At which biaxial strain in the (10-10) plane does NaSnP (P6_3mc) have a volume per atom of 25.4 Å³, within 0.1 Å³? To find out, we run PET-OMAD-S calculations in UPET 0.3.1 at several settings. Here the available settings are 0, +1, +2 and +3 %, and results exist for no others.

A first calculation at 0 % yields 25.0 Å³. We know that stretching a crystal usually gives it more volume. With the value so far too low, this tells us to continue with +2 %, and that run yields 25.8 Å³.

Drawing a straight line through the last two results, we expect the target near +1.0 %. We therefore run at +1 %, the closest available setting, and obtain 25.4 Å³. This meets the target of 25.4 Å³ within the tolerance, which ends the search.